We look for the pressure that brings the density of W4N3 (I4/mmm) to 16.618 g/cm³, allowing a deviation of 0.020 g/cm³. The runs are r2SCAN calculations carried out in VASP 6.6.1. Calculations are available only at 0, 2, 4 and 8 GPa, so the answer has to be chosen from among these settings.

The search opens with a run at 0 GPa, which gives 16.526 g/cm³. As the value we have is too low, we use the fact that pressure raises the density to decide where to go next. This points to 4 GPa, for which the calculation gives 16.711 g/cm³.

Drawing a straight line through the last two results, we expect the target near 2.0 GPa. We therefore run at 2 GPa, the closest available setting, and obtain 16.620 g/cm³. The result agrees with 16.618 g/cm³ to within the tolerance, and no further runs are needed.